# Using the biaxial strain in the (0001) plane to bring the band gap of Si3Ge4 (R3m) to a wanted value

Suppose we need Si3Ge4 (R3m) with a band gap of 0.186 eV, within 0.020 eV. Which biaxial strain in the (0001) plane achieves this? Calculations with BLYP in Quantum ESPRESSO 7.5 will tell. These values were computed on structures relaxed beforehand with PBEsol. Calculations are available only at the following settings: -3.6, -2.4, -1.2 and 0 %.

A first calculation at 0 % returns 0.576 eV. Here the first result is too high, and it came from an extreme setting. That leaves settings on one side only. Taking -2.4 % next, we obtain 0.350 eV. Next, a straight line through the two latest points suggests about -4.1 %. The nearest available choice, -3.6 %, yields 0.188 eV. We have reached the target of 0.186 eV within the tolerance, so we stop.